**Which biaxial strain in the (0001) plane gives MgGeN2 (P3m1) the wanted band gap**

At which biaxial strain in the (0001) plane does the band gap of MgGeN2 (P3m1) come to 0.334 eV, within 0.010 eV? This was answered with PBEsol calculations in VASP 6.6.1. Runs were possible only at -2.25, -1.5, -0.75 and 0 %.

Run 1 was made at 0 % and gave 0.191 eV.

Run 1, at the end of the range, fell short of the target. The search therefore continued on the one remaining side with −1.5 %, which gave 0.332 eV.

That met the target of 0.334 eV within the tolerance, which closed the search.